To find which of 12 crystals that contain aluminium has a minimum direct gap of 2.83 eV within 0.10 eV, candidates are calculated singly with PBE in ABINIT. The following values of formation energy come from earlier calculations on the candidates.

```
candidate	structure	formation energy (eV/atom)
InAlN2	R-3m	-0.31
AlB5P6	Cm	-0.29
InAlSb2	P3m1	-0.12
SrTiAl2O6	I-42m	-2.78
AlGaSbAs	P3m1	-0.26
Al2Ga2GeO8	Cm	-2.21
Al5GaSbP5	Cm	-0.49
YAl3In4N8	Cm	-0.57
AlGa2As3	Cm	-0.40
Al2GaP2N	I-4m2	-0.59
Al3GaP4	P-43m	-0.58
GaAlN2	Pmn2_1	-0.93
```

Among crystals that contain aluminium, a higher formation energy has mostly gone with a smaller minimum direct gap in earlier results. The search uses this to pick the next candidate.

A first calculation for Al5GaSbP5 yields 0.89 eV.

Too low, so the search moves to a lower formation energy. Al2Ga2GeO8, with -2.21 eV/atom, gives 2.77 eV.

This crystal meets the target of 2.83 eV, so the search stops here.